Aim: among 11 crystals that contain chromium, find one with a maximum atomic spin moment of 2.839 μB, within 0.050 μB. Candidates are calculated one by one with PBEsol in Quantum ESPRESSO 7.5.

Known volume per atom per candidate, taken from previous calculations:

```
candidate,volume per atom (Å³)
Cr2FeO4 (spinel),10.11
CrPdO2 (C2/m),10.82
Zr3HfCr2N6 (P-3m1),10.99
Ta4Cr2N3 (C2/m),11.94
NbCrO4 (Cmmm),10.65
Mn2CrSe3 (Immm),18.06
CrFeTeSe (P3m1),17.11
TiVCrN3 (P-3m1),8.74
Sr2CrAuO4 (P4/mmm),14.15
Ti3CrN4 (Pm-3m),9.10
CrO2 (rutile),9.31
```

Among crystals that contain chromium, those with a larger volume per atom have mostly had a larger maximum atomic spin moment in earlier results. The choice follows this trend.

1. For Zr3HfCr2N6, calculated first, the result is 2.028 μB.
2. A larger volume per atom should raise the result. Candidate Sr2CrAuO4 (14.15 Å³) gives 2.829 μB.

The target was 2.839 μB, and this crystal meets it. Search stopped after two runs.